A search among crystals that contain tantalum for a given effective electron mass

The aim is to find, among 12 crystals that contain tantalum, one whose effective electron mass is 1.072 mₑ within 0.070 mₑ. Candidates are done one at a time, with LDA in VASP 6.6.1. The structures were not relaxed with the method used here. They were relaxed with r2SCAN first. The candidates and their band gaps from earlier calculations are listed in the table.

| candidate | band gap (eV) |
|---|---|
| ScTaO4 (P2_1) | 3.08 |
| Li2TaNbO6 (R-3) | 2.73 |
| Ca2TaAlO6 (Fm-3m) | 3.49 |
| K2TaNbO6 (Fm-3m) | 1.69 |
| TaNbH2O6 (R-3) | 1.99 |
| KLiTa2O6 (R3m) | 1.97 |
| Mg2TaAlO6 (Fm-3m) | 1.56 |
| LiTaO3 (R-3) | 4.39 |
| Ba2TaAlO6 (Fm-3m) | 3.56 |
| ScTaO4 (Pc) | 2.88 |
| ScTa3O9 (Pnma) | 2.63 |
| K3TaO8 (I-42m) | 3.05 |

Earlier results on crystals that contain tantalum give a trend. Where the band gap is larger, the effective electron mass is mostly larger. The choice of candidate follows it.

The first candidate is K3TaO8. Its effective electron mass comes out at 1.469 mₑ. Since this exceeds the target, the search moves to a smaller band gap. ScTa3O9 has 2.63 eV and gives 1.051 mₑ. This crystal is the one sought. No further candidates need checking.